## Selecting a crystal by formation energy from among crystals of space group P4/mcc that contain arsenic

Which of the 8 crystals of space group P4/mcc that contain arsenic has a formation energy of -0.415 eV/atom, to within 0.020 eV/atom? The formation energy is calculated for one candidate at a time with PBE in VASP 6.6.1. Values of volume per atom from earlier calculations are available for all candidates:

| candidate | volume per atom (Å³) |
|---|---|
| V4NiAs | 13.52 |
| Dy4NiAs | 24.84 |
| Er4NiAs | 23.97 |
| MnMo4As | 14.99 |
| Ta4NiAs | 16.40 |
| V4PdAs | 14.53 |
| Ti4MnAs | 16.15 |
| Zr4MnAs | 19.79 |

The choice of candidate is guided by earlier results for crystals of space group P4/mcc that contain arsenic: in these, the volume per atom and formation energy mostly move in opposite directions, so a larger volume per atom points to a lower formation energy.

The first candidate is V4NiAs, with a calculated formation energy of -0.131 eV/atom.

Too high. The next choice is Ta4NiAs, whose volume per atom of 16.40 Å³ is larger, and it yields -0.272 eV/atom.

Drawing a straight line through the two most recent results points to a volume per atom near 19.32 Å³. We therefore try Zr4MnAs (19.79 Å³) and obtain -0.444 eV/atom.

The search ends here without a match. On the basis of the results so far and the rule guiding the search, the wanted crystal should have a volume per atom between 16.40 Å³ and 19.79 Å³, but none of the candidates not yet calculated falls in that range. The closest result was that of Zr4MnAs, at -0.444 eV/atom.